In this exercise, the pressure is varied until the change in volume per atom of Co5Ni2SiGe3 (P-6m2) lies within 0.2 % of −5.3 %. The change in volume per atom is calculated with PBEsol in VASP 6.6.1. You may choose from 3, 6, 9 and 12 GPa, and no other settings are possible.

At 3 GPa, the first run gives −1.4 %. Since the starting setting was an extreme one and its result came out too high, the search can only move in one direction. Trying 9 GPa gives −4.0 %. From a linear estimate based on the last two runs, the target lies near 12.0 GPa. The closest setting we can use is 12 GPa, giving −5.2 %. Since this is within the tolerance, no further runs are needed. In total the search took three runs.

The table below lists every run described above, in the order in which they were made.

<table>
<tr><th>pressure (GPa)</th><th>change in volume (%)</th></tr>
<tr><td>3</td><td>−1.4</td></tr>
<tr><td>9</td><td>−4.0</td></tr>
<tr><td>12</td><td>−5.2</td></tr>
</table>